Search for a given longitudinal speed of sound among crystals of two elements

This entry seeks, among 12 crystals of two elements, one with a longitudinal speed of sound of 6.6 km/s, within 0.1 km/s. The longitudinal speed of sound is calculated for one candidate at a time with MEAM in LAMMPS. Known values of mean atomic mass for all candidates are listed below.

```
candidate   structure  mean atomic mass (u)
FeCo        CsCl type                    57
Co2Ni5           Immm                    59
Co7Ni           Fm-3m                    59
AlN          wurtzite                    20
CoPt             Pmma                   127
CoCu2           P-3m1                    62
CoCu2        fluorite                    62
Cu3Pt2           R-3m                   116
CoCu4            C2/m                    63
TiNi3      Cu3Au type                    56
MnCo3           P-6m2                    58
Cu6Pt            C2/m                    82
```

Within crystals of two elements, earlier results link a higher mean atomic mass to a lower longitudinal speed of sound in most cases, which guides the choice of candidates.

1. A first calculation, for Cu6Pt, yields 4.4 km/s.
2. Since the result falls short of the target, TiNi3 follows, its mean atomic mass being lower at 56 u. The result is 5.8 km/s.
3. The value is below the target. A candidate with a lower mean atomic mass, AlN at 20 u, gives 10.1 km/s.

Search outcome: based on the results so far and the rule that guided the search, the wanted crystal should have a mean atomic mass between 20 u and 56 u. None of the untried candidates falls in that range. The closest result was that of TiNi3, at 5.8 km/s.